**A search among crystals of three elements for a target maximum zone-centre phonon frequency without LO shift**

This section searches 13 crystals of three elements for one whose maximum zone-centre phonon frequency without LO shift equals 231.2 cm⁻¹, allowing a deviation of 20.0 cm⁻¹. Each candidate is calculated separately in VASP with PBEsol.

The following table lists the bulk modulus of the candidates, taken from earlier calculations.

```
candidate     structure  bulk modulus (GPa)
Sr3CaSe4          Pm-3m                  47
HfTaC2            P-4m2                 203
Na4SeS           P4/mmm                  28
ScNiBi     half-Heusler                 101
AlGa4N5             I-4                 191
HfNbSi             P3m1                 136
ZrZnAg2         Heusler                 125
FeW2B2             Immm                 364
TlCuSe2           I-42d                  56
V6PN2             P-31m                 233
Ga2AsP            I-42d                  77
HfSi3C4            Amm2                 192
ZnGeN2              R3m                 163
```

Earlier results for crystals of three elements show that those with a higher bulk modulus mostly also have a higher maximum zone-centre phonon frequency without LO shift. This tendency guides the choice of candidates here.

The search begins with HfSi3C4, for which the calculation gives 843.5 cm⁻¹. To lower the result, a candidate with a lower bulk modulus is selected, namely Na4SeS (28 GPa). It yields 239.1 cm⁻¹. The deviation from the target lies within the tolerance. This crystal is accordingly the one sought, found after two runs.